**Which of the crystals that contain cadmium has the band gap we want?**

Among 10 crystals that contain cadmium, the aim is one with a band gap of 1.29 eV, give or take 0.07 eV. The band gap is calculated with PBEsol in Quantum ESPRESSO for one candidate after another. Each candidate comes with a known mean atomic mass, shown in the following table.

\begin{tabular}{lrr}
\hline
candidate & structure & mean atomic mass (u) \\
\hline
Cd6Te5Se & P-3m1 & 116 \\
NbCd2SbAs4 & Pmm2 & 92 \\
Cd3PbS4 & R3m & 84 \\
La2CdAu4Ge & R-3m & 156 \\
Zn2CdHgP2Cl2 & Pmm2 & 72 \\
NaCdBO3 & C2/c & 32 \\
Cd3HgS4 & P-4m2 & 83 \\
Zn2Cd2TeSe3 & Cm & 90 \\
BeCdSeS & R3m & 58 \\
Cd4SeS3 & Pm & 78 \\
\hline
\end{tabular}

Guided by earlier results for crystals that contain cadmium, the search relies on the finding that those with a higher mean atomic mass mostly show a smaller band gap.

A calculation for Zn2Cd2TeSe3 opens the search and yields 0.29 eV.

Since the value is below the target, BeCdSeS follows, its mean atomic mass of 58 u being lower. It returns 1.83 eV.

The last two points suggest, along a straight line, a mean atomic mass near 69 u. Among those left, Zn2CdHgP2Cl2 is closest at 72 u, and its result is 1.25 eV.

This crystal fits, and the search ends here.